# Finding the biaxial strain in the (001) plane that gives MgSiO3 (Cmcm) the wanted volume per atom

Here we search for the biaxial strain in the (001) plane that gives MgSiO3 (Cmcm) a volume per atom of 8.04 Å³, within 0.02 Å³. Each run is a calculation with PBEsol in GPAW 26.7.0. We can only run the calculations at the following settings: -3, -2, -1 and 0 %. Values in between are not available.

We start at 0 % and get 8.25 Å³. So far the value is too high. Here some physics helps: stretching a crystal usually gives it more volume. Following that, we try -1 % and get 8.11 Å³. The value moved towards the target but did not reach it, so we continue to -2 % and get 7.99 Å³. Between -2 % and -1 % there are no other settings to try, and the target of 8.04 Å³ falls between their results. Neither result is within the tolerance, though. The best we have is -2 %, at 7.99 Å³. A straight-line estimate puts the target at about -1.6 %.